### Search for the pressure at which SrZn2P2 (P-3m1) reaches a given c-axis lattice thermal conductivity at 300 K

Task: find the pressure at which the c-axis lattice thermal conductivity at 300 K of SrZn2P2 (P-3m1) reaches 6.5 W/(m K), within 0.3 W/(m K). Each run calculates the c-axis lattice thermal conductivity at 300 K with PBEsol in VASP. Only the settings 0, 3, 6 and 12 GPa are available for runs.

A first run at 0 GPa yields 5.9 W/(m K).

The value from the first run, made at an end of the range, is too low. The settings left all lie on one side. The next run uses 3 GPa and yields 7.3 W/(m K). The search ends without a match: the results for 0 GPa and 3 GPa, adjacent settings, lie on either side of 6.5 W/(m K), yet both miss the tolerance. 0 GPa comes closest, giving 5.9 W/(m K). Interpolating linearly between them gives about 1.3 GPa.